### Search for the pressure that sets the density of ZrHfTaN3 (P3m1)

We determine, with r2SCAN calculations in the unnamed code, the pressure that brings the density of ZrHfTaN3 (P3m1) to 12.7 g/cm³ within 0.1 g/cm³. Calculations are available only at 0, 5, 10 and 20 GPa.

The search begins at 0 GPa, with a result of 12.0 g/cm³.

So far the value is too low. The next setting, 5 GPa, is chosen on the side indicated by the fact that pressure raises the density, and it gives 12.2 g/cm³.

Drawing a straight line through the last two results gives about 17.5 GPa for the target. We use 20 GPa, the nearest available setting, and obtain 12.7 g/cm³.

The result lies within the tolerance, so the search stops here.